### On the pressure required for a prescribed mean nearest-neighbour distance of TiC (rock salt)

For TiC (rock salt), the pressure is sought that yields a mean nearest-neighbour distance of 2.203 Å, with a tolerance of 0.001 Å. Answers are obtained from MEAM calculations carried out with LAMMPS. Runs could be performed exclusively at 0, 2.5, 5 and 10 GPa, and no intermediate settings were considered.

An initial calculation at 0 GPa yields 2.210 Å. The current value is too high. As pressure usually brings the atoms closer together, the appropriate next setting is 2.5 GPa, for which the calculation returned 2.203 Å. This falls within the tolerance, and the search is accordingly concluded.